Which biaxial strain in the (001) plane gives Ga4SbAs3 (Cm) a density of 5.35 g/cm³, within 0.01 g/cm³, is the question here, and calculations with PBEsol in VASP 6.6.1 settle it. We restrict the runs to 0, +0.5, +1 and +1.5 %, and no intermediate settings are computed.

A first run at +1.5 % returns 5.29 g/cm³. The current result is too low, and stretching a crystal usually lowers its density. The next run therefore uses +1 % and yields 5.32 g/cm³. From the last two runs, a linear estimate gives about +0.50 %. The nearest setting we can use is +0.5 %, which yields 5.35 g/cm³. This meets the target of 5.35 g/cm³ within the tolerance, so no further runs are needed.